The task is to find, among 13 indium vacancies, one with a defect formation energy of 5.951 eV to within 0.200 eV. Candidates are calculated one by one with PET-OMat-S in UPET 0.3.1.

The following table gives, for each candidate, the outward shift of the neighbours as found in earlier calculations.

```json
[
  {"candidate": "ScAl3In2N6", "crystal structure": "P31m", "defect": "In vacancy, cell of 35 atoms", "mean outward shift of neighbours (Å)": 0.025},
  {"candidate": "AlInCu2Se4", "crystal structure": "P-3m1", "defect": "In vacancy, cell of 31 atoms", "mean outward shift of neighbours (Å)": 0.019},
  {"candidate": "AlGa3In2N6", "crystal structure": "P3m1", "defect": "In vacancy (site 1 of 2), cell of 35 atoms", "mean outward shift of neighbours (Å)": 0.061},
  {"candidate": "AlInP2", "crystal structure": "P3m1", "defect": "In vacancy (site 1 of 2), cell of 31 atoms", "mean outward shift of neighbours (Å)": -0.169},
  {"candidate": "AlIn2PN2", "crystal structure": "Cm", "defect": "In vacancy (site 3 of 4), cell of 35 atoms", "mean outward shift of neighbours (Å)": -0.202},
  {"candidate": "GaIn3P4", "crystal structure": "R3m", "defect": "In vacancy (site 2 of 3), cell of 31 atoms", "mean outward shift of neighbours (Å)": -0.132},
  {"candidate": "Ga2In2AsP3", "crystal structure": "R3m", "defect": "In vacancy (next to 4 P), cell of 31 atoms", "mean outward shift of neighbours (Å)": -0.202},
  {"candidate": "InN", "crystal structure": "wurtzite", "defect": "In vacancy, cell of 35 atoms", "mean outward shift of neighbours (Å)": 0.219},
  {"candidate": "GaIn2Sb3", "crystal structure": "P3m1", "defect": "In vacancy (site 2 of 2), cell of 23 atoms", "mean outward shift of neighbours (Å)": -0.368},
  {"candidate": "GaIn4Sb5", "crystal structure": "I-4", "defect": "In vacancy, cell of 29 atoms", "mean outward shift of neighbours (Å)": -0.422},
  {"candidate": "AlGaIn2Sb4", "crystal structure": "Pmm2", "defect": "In vacancy, cell of 31 atoms", "mean outward shift of neighbours (Å)": -0.396},
  {"candidate": "Al2Ga2In3Sb7", "crystal structure": "R3m", "defect": "In vacancy (site 2 of 3), cell of 41 atoms", "mean outward shift of neighbours (Å)": -0.421},
  {"candidate": "In2Ni6BiSb", "crystal structure": "Pmm2", "defect": "In vacancy (site 1 of 2), cell of 29 atoms", "mean outward shift of neighbours (Å)": 0.114}
]
```

Earlier results for indium vacancies show that those with a larger outward shift of the neighbours mostly have a higher defect formation energy. This guides the choice of candidate.

Starting with the In vacancy in AlIn2PN2, one obtains 3.745 eV. With the result below the target, the In vacancy in In2Ni6BiSb follows, having an outward shift of the neighbours of 0.114 Å, which is larger. Its result is 2.445 eV. Contrary to the rule of thumb, the In vacancy in In2Ni6BiSb lies further from the target, which shows that the outward shift of the neighbours is not all that counts. With the result below the target, the In vacancy in InN follows, having an outward shift of the neighbours of 0.219 Å, which is larger. Its result is 6.077 eV. With the target of 5.951 eV met within the tolerance, the search ends here, after three runs, with this crystal.